## Finding a crystal with a set band gap among crystals of three elements

We are looking among 11 crystals of three elements for one with a band gap of 5.19 eV, to within 0.20 eV. Each candidate is calculated separately with HSEsol in the unnamed plane-wave code. We did not relax the structures again here. They come from an earlier relaxation with r2SCAN.

The table below lists the mean atomic mass of each candidate, which is already known.

| candidate | mean atomic mass (u) |
|---|---|
| AlIn2N3 (C2/m) | 49.8 |
| Zr3HfO8 (I4/mmm) | 48.3 |
| TaPd3Rh5 (Imm2) | 112.8 |
| YGaO3 (R-3c) | 41.3 |
| In2NiO4 (spinel) | 50.3 |
| GaIn3N4 (Pm) | 58.8 |
| LiNbO3 (C2/c) | 29.6 |
| GaIn2Sb3 (I-4m2) | 110.8 |
| Si2SnO6 (C222) | 30.1 |
| TiZnO3 (R-3) | 32.2 |
| W2MoS9 (Cmmm) | 62.7 |

Earlier results for crystals of three elements show that those with a higher mean atomic mass mostly have a smaller band gap. We use this to guide the choice among the candidates. The first candidate is TiZnO3. Its band gap comes out as 4.74 eV. The result is below the target. We move to a lower mean atomic mass and pick LiNbO3 (29.6 u), which gives 5.13 eV. The result lies within the tolerance, so this crystal is the one we wanted.